For NbNiSi (half-Heusler), the lattice parameter a should come to 5.6012 Å, within 0.0030 Å. Calculations with revTPSS in VASP determine the pressure needed. Calculations are available only at the following settings: 0, 1.5, 3, 4.5 and 6 GPa.

At 0 GPa, the result is 5.6157 Å.

The value so far is too high. Since pressure usually shortens the lattice parameters, the next run moves to 3 GPa, which gives 5.5878 Å.

The linear estimate from the last two runs is about 1.6 GPa. We take 1.5 GPa, the nearest setting available, and obtain 5.6016 Å.

With this value inside the tolerance, no further runs are needed.

The runs described above are gathered here, with the earliest first.

```
pressure (GPa)   a (Å)
0               5.6157
3               5.5878
1.5             5.6016
```